## Tuning the mean nearest-neighbour distance of CoNiSi2 (Pmc2_1) by thickness of a film with (010) faces

Aim: the thickness of a film with (010) faces that brings the mean nearest-neighbour distance of CoNiSi2 (Pmc2_1) to 2.2699 Å, within 0.0020 Å. Method: SevenNet-l3i5 in SevenNet. My calculations are restricted to the settings 5.7, 11.5, 17.2 and 23 Å, so I cannot evaluate any value in between.

I start at 17.2 Å. The result is 2.2631 Å. Too low so far. Since a single point does not tell me the direction, I run at 23 Å as well and obtain 2.2690 Å. That meets the target of 2.2699 Å within the tolerance, and the search ends after two runs.